The runs below search for the biaxial strain in the (001) plane that gives GaAs (zinc blende) a mean nearest-neighbour distance of 2.4937 Å, allowing 0.0020 Å either way. They were done with Tersoff in LAMMPS. Calculations exist at 0, +1.5, +3 and +4.5 %. Settings in between were not run.

Starting at +3 %, the calculation gives 2.4778 Å. So far the value is too low. It is known that stretching a crystal usually moves its atoms apart. This points to +4.5 % as the next setting, and the run there gives 2.4928 Å. This meets the target of 2.4937 Å within the tolerance. The search took two runs in total.